# Selecting one of the crystals of space group I4/mmm by its transverse speed of sound

The task: find, among 14 crystals of space group I4/mmm, one with a transverse speed of sound of 2.153 km/s, to within 0.100 km/s. Each candidate is calculated separately with r2SCAN in the unnamed plane-wave code. Each candidate's mean nearest-neighbour distance has been calculated before. The values are listed below.

| candidate | mean nearest-neighbour distance (Å) |
|---|---|
| BaO2 | 1.883 |
| La2Sb | 3.327 |
| Y2AlIn5 | 3.218 |
| Hf2Nb2C3 | 2.215 |
| TaAs2 | 2.759 |
| WGe2 | 2.671 |
| TaGa3 | 2.680 |
| Zn2AlCu5 | 2.555 |
| NbSi2 | 2.680 |
| Rb5Ca2As3 | 3.380 |
| Al2NiPt5 | 2.704 |
| ThRu2Ge2 | 2.611 |
| Ti3Ru2 | 2.644 |
| CrN | 2.068 |

Earlier results for crystals of space group I4/mmm give a useful rule. A larger mean nearest-neighbour distance mostly comes with a lower transverse speed of sound. So the mean nearest-neighbour distance guides the choice.

For Zn2AlCu5, the first candidate, the transverse speed of sound is 2.436 km/s.

This is too high. So the next crystal should have a larger mean nearest-neighbour distance. We take WGe2, with mean nearest-neighbour distance 2.671 Å. It gives 3.587 km/s.

WGe2 breaks the rule of thumb. Its result moved away from the target. Clearly mean nearest-neighbour distance is not the only factor. We go on. Since the result is too high, we choose a crystal with a larger mean nearest-neighbour distance. This is Y2AlIn5, at 3.218 Å. Its result is 2.113 km/s.

This crystal meets the target of 2.153 km/s. The search ends after three runs.